Question: at what share of P replaced by As does the lattice parameter c of AlIn3SbP3 (Amm2) reach 12.03 Å, within 0.02 Å? I answered this with r2SCAN calculations in VASP 6.6.1. The setting can only take the values 0, 33.3, 66.7, 83.3 and 100 %.

The initial calculation at 66.7 % gives 12.14 Å. That is too high, and one run does not show which direction helps, so I ran 33.3 % as well: 12.04 Å. That is close enough to 12.03 Å to be within the tolerance, so no further runs are needed.